### Selecting among crystals that contain molybdenum by density

A density of 11.88 g/cm³, to within 0.30 g/cm³, is sought among 14 crystals that contain molybdenum. Each candidate in turn is calculated with rev-vdW-DF2 in CP2K. The table below gives the known mean atomic mass of each candidate.

```
candidate   structure  mean atomic mass (u)
Ta2MoCN2         Amm2                    83
HfTiMo2Si8         P2                    54
Mo2SeS3        Pmc2_1                    61
TaMo             R-3m                   138
WMo3S8          P-6m2                    61
TiMoTe2S2        P3m1                    77
ReMoSe4        P2_1/m                   100
WMo3Te8          Pmm2                   124
MoN         rock salt                    55
ReWMo2S8         Pmm2                    68
TaMoTe3S         P3m1                   115
VWMoSi6          Fmm2                    55
NbMo2          I4/mmm                    95
MoSeS           P-6m2                    69
```

For crystals that contain molybdenum, previous results indicate that the mean atomic mass and the density tend to rise together, a higher mean atomic mass mostly accompanying a higher density. The next candidate is chosen with this in mind. For TaMoTe3S, the first candidate, the density comes out at 7.67 g/cm³. This is too low, so the next candidate has a higher mean atomic mass: TaMo, with 138 u. It gives 13.77 g/cm³. The last two results, taken on a straight line, point to a mean atomic mass of about 131 u. Of those still untried, WMo3Te8 (124 u) lies closest, and it gives 7.81 g/cm³. The search ends here without a result. By the rule applied and the data gathered, the mean atomic mass of the wanted crystal ought to lie between 124 u and 138 u. No remaining candidate has a value in this window. The closest approach was 13.77 g/cm³, for TaMo.